The question considered is which of 9 point defects in crystals that contain oxygen reaches a change in volume per atom of -1.42 %, with a tolerance of 0.20 %. The change in volume per atom is computed candidate by candidate, with r2SCAN in the unnamed plane-wave code.

Values of distance to the site's neighbours from earlier calculations are available for all candidates and are shown here.

```
candidate   crystal structure                      defect  mean distance to neighbours (Å)
Na2SO4                   Fddd   N-doped, cell of 28 atoms                             1.56
GaIn3O6                    R3  Si-doped, cell of 40 atoms                             1.86
MgSiO3                   Pnma  Se-doped, cell of 40 atoms                             2.28
Ga4InCu3O8               Pmm2  Zn-doped, cell of 32 atoms                             2.08
CdSnO3                    R-3   F-doped, cell of 40 atoms                             2.28
LaAlO3                   R-3c  Co-doped, cell of 40 atoms                             1.97
LiTi2O4                spinel                    6.25% Cl                             2.43
ZrHfO4                  P-4m2                       25% Y                             2.29
HfSn3O8                  C222  Si-doped, cell of 48 atoms                             1.85
```

The search draws on a tendency seen in earlier results for point defects in crystals that contain oxygen, where those with a larger distance to the site's neighbours mostly also have a larger change in volume per atom.

The first candidate is Se-doped MgSiO3, with a change in volume per atom of 6.40 %.

To bring the result down, a crystal with a smaller distance to the site's neighbours is chosen, namely Si-doped HfSn3O8 at 1.85 Å, and it yields -2.47 %.

The straight line through the two most recent results reaches the target at a distance to the site's neighbours of about 1.90 Å. Si-doped GaIn3O6, whose distance to the site's neighbours of 1.86 Å is nearest, yields -1.42 %.

The search therefore ends with this crystal, having required three runs in total.